### A wanted maximum zone-centre phonon frequency without LO shift among crystals that contain lithium: search notes

Question: which of the 13 crystals that contain lithium has a maximum zone-centre phonon frequency without LO shift of 318.2 cm⁻¹, within 20.0 cm⁻¹? I calculate the maximum zone-centre phonon frequency without LO shift with SevenNet-0 in SevenNet, one candidate at a time.

The volume per atom of every candidate is known from earlier calculations. I list them here.

```
candidate,volume per atom (Å³)
LiIn2Ru (Heusler),17.48
Li3N (P6/mmm),11.22
LiYTi2O6 (Pmn2_1),11.13
LiAuF6 (R-3),13.36
LiMn2InO4 (Pmm2),11.29
SrLi2MgP2O8 (P-3),11.07
Li2Cd2PN (R3m),16.12
LiYRhSb (F-43m),18.55
RbLiTa2O6 (Pmm2),13.19
KLiNb2O6 (R32),12.59
LiTaO2 (P6_3/mmc),9.76
NaLiNb2Se6 (R32),24.71
SrLiLaHf3O9 (P3m1),14.09
```

In earlier results for crystals that contain lithium, volumes per atom and maximum zone-centre phonon frequencies without LO shift mostly move in opposite directions, a larger volume per atom with a lower maximum zone-centre phonon frequency without LO shift. That guides which candidate I try.

I begin with KLiNb2O6 and get 861.5 cm⁻¹. Above target, so I go to LiYRhSb, with a larger volume per atom of 18.55 Å³, and get 324.9 cm⁻¹. It matches 318.2 cm⁻¹ within the tolerance, so this is the crystal I wanted.